Finding the pressure that gives Ti3Co2Cu2 (I4/mmm) a chosen volume per atom

This section searches for the pressure that gives Ti3Co2Cu2 (I4/mmm) a volume per atom of 12.24 Å³, within 0.04 Å³, using PBEsol in VASP 6.6.1. The available settings are 0, 3, 6, 9 and 12 GPa. Calculations at any other setting cannot be requested.

Our first setting is 0 GPa. The result is 12.87 Å³. The next run uses 6 GPa. It was chosen because the value so far is too high and because pressure lowers the volume per atom. The result is 12.43 Å³. A linear estimate based on the last two runs points to about 8.6 GPa. At 9 GPa, the closest setting available, we obtain 12.23 Å³. Since this is close enough to 12.24 Å³, within the tolerance, no further runs are needed. The search took three runs in total.